**Finding the biaxial strain in the (010) plane that gives Y2SiGeO7 (Cm) the wanted in-plane stress**

The task here is to find the biaxial strain in the (010) plane at which Y2SiGeO7 (Cm) has an in-plane stress of 1.636 GPa, allowing 0.300 GPa either way. The calculations use MACE-MPA-0 in MACE. I can only run the calculation at the following settings: -1.5, -0.75, +0.75 and +1.5 %.

My first run is at -1.5 %. The result is -2.897 GPa.

My result is too low at this point. Since more stretching needs more tensile stress, the next setting should be -0.75 %. It gives -1.447 GPa.

A straight line through the last two runs reaches the target at about +0.84 %. The nearest setting available is +0.75 %, which gives 1.447 GPa.

This result lies within the tolerance of the target value, so no further run is needed.

The table below lists all the runs I have just described, in the order in which I made them.

```
strain (%)  in-plane stress (GPa)
-1.5                       -2.897
-0.75                      -1.447
0.75                        1.447
```